### Tuning the volume per atom of WMo (Cmme) by biaxial strain in the (100) plane

The task is to find the biaxial strain in the (100) plane at which WMo (Cmme) has a volume per atom of 16.37 Å³, within 0.01 Å³. The runs use CHGNet 0.3.0 in the chgnet package. Runs can be made only at 0, +1, +2 and +3 %. Settings in between cannot be run.

The first run is at +2 %. It gives 16.28 Å³.

Because stretching a crystal usually gives it more volume and the current value is too low, the next setting to try is +3 %. This yields 16.37 Å³.

That meets the tolerance, and the search stops after two runs.